# A search among crystals of space group P3m1 that contain oxygen for a wanted mean nearest-neighbour distance

The task is to find, among 12 crystals of space group P3m1 that contain oxygen, one whose mean nearest-neighbour distance equals 1.990 Å within 0.020 Å. Calculations with optB88-vdW in SIESTA 5.4.2 are done one candidate at a time. The mean atomic mass requires no new calculation. The table shows it for every candidate.

```
candidate  mean atomic mass (u)
TiPbCO                       71
TiHgCO                       69
Ta2SeO3                      81
HfHgCO                      102
ZrHgCO                       80
LiAlO2                       16
GePbCO                       77
LaYO3                        55
MgGe2SnO5                    41
ZnBeO2                       27
SnPbCO                       88
MgZn3O4                      36
```

For crystals of space group P3m1 that contain oxygen, earlier results indicate that the mean atomic mass and the mean nearest-neighbour distance tend to rise together. This informs which candidate to try. The first candidate is MgGe2SnO5. Its mean nearest-neighbour distance comes out as 2.078 Å. Too high. We move to a lower mean atomic mass and select ZnBeO2, with 27 u. There the value is 1.733 Å. A straight line through the two latest results suggests a mean atomic mass of about 37 u. Since MgZn3O4 lies nearest, at 36 u, it is calculated next. The value is 1.993 Å. With this result the target is met. The search ends here.